Surface energy among films that contain indium

The task is to find, among 13 films that contain indium, one with a surface energy of 0.515 J/m², within 0.030 J/m². Candidates are calculated one by one with MACE-MPA-0 in MACE.

The mean nearest-neighbour distance of every candidate has been calculated before. These values appear in the table.

```
candidate           crystal structure   film  mean nearest-neighbour distance (Å)
In3SbAsP(11-20)                  P3m1  8.7 Å                                2.629
In2AsP(11-20)                     R3m  6.3 Å                                2.580
GaIn2Sb2As(010)                    Cm  4.5 Å                                2.592
Al2GaIn2As5(11-20)                R3m  4.1 Å                                2.489
In5P3N2(11-20)                    R3m  5.8 Å                                2.292
InAgO2(10-10)                    R-3m  4.7 Å                                2.103
GaIn3Te2Se2(100)                   C2  8.2 Å                                2.679
ScAl2InN4(110)                   Imma  6.5 Å                                2.071
AlInO3(11-20)                     R3m  6.6 Å                                1.892
InNiCu(11-20)                    P3m1  4.2 Å                                2.573
LiInO2(001)                  I4_1/amd  9.5 Å                                2.187
In2SbAs(11-20)                   P3m1  9.0 Å                                2.697
In4Ni(110)                       Ccce  5.6 Å                                2.625
```

The choice is guided by earlier results. For films that contain indium, a larger mean nearest-neighbour distance mostly means a lower surface energy.

We start with In4Ni(110), which gives 0.430 J/m². This is too low. The next candidate should have a smaller mean nearest-neighbour distance. InNiCu(11-20), at 2.573 Å, gives 0.875 J/m². Since the result is too high, the next choice is GaIn2Sb2As(010), with a larger mean nearest-neighbour distance of 2.592 Å. The calculation gives 0.350 J/m². The result is below the target, so we pick a crystal with a smaller mean nearest-neighbour distance. This is In2AsP(11-20), with 2.580 Å. It yields 0.515 J/m². The result matches the target within the tolerance. The search ends with this crystal after four runs.